**WSi2 (I4/mmm): adjusting pressure to reach a target minimum optical phonon frequency**

Target: a minimum optical phonon frequency of 254.3 cm⁻¹ for WSi2 (I4/mmm), with a tolerance of 0.7 cm⁻¹. The setting to vary is the pressure, and the calculations use PET-OMat-S in UPET. The settings available for the runs are 0, 2, 4 and 6 GPa, and no others.

First setting: 4 GPa. Result: 264.2 cm⁻¹.
That is too high. One run does not show which way to go, so a second run follows at 0 GPa. It gives 254.6 cm⁻¹.
That is within the tolerance, and the search ends after two runs.